Setting the change in volume per atom of ZrO2 (fluorite): a search over pressure

Target: a change in volume per atom of -4.347 % for ZrO2 (fluorite), within 0.200 %. Variable: pressure. Method: PBEsol in GPAW. The available settings are limited to 4, 8, 12 and 16 GPa.

First run, at 16 GPa: -5.433 %. The first run used the setting at one end of the range, and its value came out too low. That leaves only the settings on one side, so 8 GPa is tried next. It gives -2.906 %. A straight line through the last two runs reaches the target at about 12.6 GPa. The nearest available setting, 12 GPa, gives -4.212 %. This meets the target of -4.347 % within tolerance, so no further runs are needed.

Complete run log, in sequence:

```
pressure (GPa)  change in volume (%)
16                            -5.433
8                             -2.906
12                            -4.212
```